Finding a density of states near the Fermi level match among crystals that contain titanium

Target: density of states near the Fermi level of 1.037 states/eV per atom, tolerance 0.030 states/eV per atom, among 14 crystals that contain titanium. Density of states near the Fermi level is computed per candidate, using LDA in the unnamed code.

Mean nearest-neighbour distance of the candidates, from earlier calculations:

| candidate | structure | mean nearest-neighbour distance (Å) |
|---|---|---|
| YTiO3 | R3c | 2.020 |
| Ti2Se3S | P3m1 | 2.468 |
| Ti2Cu3Mo | P3m1 | 2.586 |
| Ti2CuRu | P2_1/m | 2.467 |
| RbTiSeS | Pmm2 | 2.536 |
| Ti2Sn2Pb3C3 | R3m | 2.343 |
| TiCoNiSi6 | I4mm | 2.318 |
| Ti3TaC4 | P-43m | 2.023 |
| Ti3IrSi4 | Pm | 2.454 |
| TiAl | R-3m | 2.816 |
| TiCu | R-3m | 2.611 |
| Zr3Ti3C4 | P3m1 | 2.154 |
| TiGe2 | Fddd | 2.585 |
| Ti3NbC4 | P-43m | 2.023 |

Among crystals that contain titanium, earlier results link a larger mean nearest-neighbour distance to a higher density of states near the Fermi level in most cases. The search uses this to pick the next candidate.

Starting with Ti2CuRu, the density of states near the Fermi level comes out as 0.824 states/eV per atom. This lies below the target. A crystal with a larger mean nearest-neighbour distance is tried next: TiCu, at 2.611 Å. The result is 1.011 states/eV per atom. This crystal is the one the search was looking for.